To find which of 10 crystals of space group Cmm2 that contain nitrogen came to a volume per atom of 11.455 Å³, within 0.500 Å³, candidates were calculated singly in VASP with PBE.

Below, the already known mean atomic mass is listed for every candidate.

<table>
<tr><th>candidate</th><th>mean atomic mass (u)</th></tr>
<tr><td>Ta2Nb2C3N</td><td>74.72</td></tr>
<tr><td>AlIn3P2N2</td><td>57.68</td></tr>
<tr><td>Sc2Al3In3N8</td><td>39.21</td></tr>
<tr><td>YAlGa2N4</td><td>38.92</td></tr>
<tr><td>Ta2Nb2CN3</td><td>75.22</td></tr>
<tr><td>ScAlGa2N4</td><td>33.43</td></tr>
<tr><td>AlIn3Sb2N2</td><td>80.37</td></tr>
<tr><td>Al2In2Sb3N</td><td>82.86</td></tr>
<tr><td>AlIn3As2N2</td><td>68.66</td></tr>
<tr><td>Ti2Ta2CN</td><td>80.61</td></tr>
</table>

Earlier results for crystals of space group Cmm2 that contain nitrogen showed that those with a higher mean atomic mass mostly had a larger volume per atom, and this guided the choice of candidates. Ti2Ta2CN was calculated first. Its volume per atom was 13.304 Å³. The result was too high, so a crystal with a lower mean atomic mass was taken next: Ta2Nb2C3N, whose mean atomic mass is 74.72 u. It gave 11.436 Å³. This crystal matched the target of 11.455 Å³, and the search was ended after two runs.